The goal was to find, among 15 crystals of three elements, a crystal with an elastic constant C33 of 306.5 GPa, give or take 20.0 GPa. Candidates were calculated one by one with PET-OMat-S in UPET. Earlier calculations had already given the mean nearest-neighbour distance of each candidate, as listed below.

```
candidate            mean nearest-neighbour distance (Å)
Mn2NiPd (P4/mmm)                                   2.578
Ga5BAs6 (P3m1)                                     2.383
Ni3Ru2Si10 (I4/mmm)                                2.379
Nb4CN4 (I4/m)                                      2.126
Mn3Ir3Sn2 (P4mm)                                   2.682
GaBN2 (R3m)                                        1.659
ScWC2 (P6_3/mmc)                                   2.210
Na6SeC (R-3m)                                      2.681
Ba2CuS3 (P-6)                                      2.495
TiAl2Ag (P-6m2)                                    2.799
MnCo8Ni (P3m1)                                     2.459
GaBP2 (P3m1)                                       2.088
ScNbFe4 (P-6m2)                                    2.556
Li5MgP (P4/mmm)                                    2.644
NiCuTe2 (P-3m1)                                    2.678
```

Among crystals of three elements, a larger mean nearest-neighbour distance had mostly gone together with a lower elastic constant C33 in earlier results. The search made use of this.

1. The calculation for Mn3Ir3Sn2, the first candidate, gave 191.8 GPa.
2. The result fell short, so a crystal with a smaller mean nearest-neighbour distance came next. Ba2CuS3, at 2.495 Å, gave 60.2 GPa.
3. Ba2CuS3 went against the rule of thumb and moved the result away from the target. Other factors besides the mean nearest-neighbour distance were at work, and the search continued. With the result too low, the next pick was GaBP2, whose mean nearest-neighbour distance was smaller at 2.088 Å. It gave 297.6 GPa.

This crystal met the target, and the search ended there.